Using VASP 6.6.1 with HSE06, we search for the share of Al replaced by Y at which the mean nearest-neighbour distance of AlCuO2 (R-3m) comes to 1.939 Å within 0.003 Å. The choice is restricted to the settings 0, 33.3, 66.7 and 100 %, since runs are possible at these values only.

The search begins at 0 %, with a result of 1.877 Å. With the first run already at an end of the range and its value too low, there was just one direction left to go. Moving that way to 33.3 % gave 1.897 Å. That moved toward the target without reaching it, so the next run goes further, to 66.7 %, and gives 1.916 Å. The step helped, though not enough. Continuing to 100 % gives 1.939 Å. This is close enough to the target of 1.939 Å, within the tolerance, and the search ends after four runs.